Calculations with PBE in Quantum ESPRESSO 7.5 are used to find the pressure for which NbN (rock salt) attains a lattice parameter a of 4.386 Å, to within 0.003 Å. The settings considered here are restricted to 0, 4, 8 and 12 GPa.

The first run, at 0 GPa, yields 4.422 Å.

It is known that pressure usually shortens the lattice parameters. With the current value too high, the calculation was therefore repeated at 8 GPa, which yielded 4.386 Å.

With this value, the target of 4.386 Å is met within the tolerance, so the search was ended after two runs.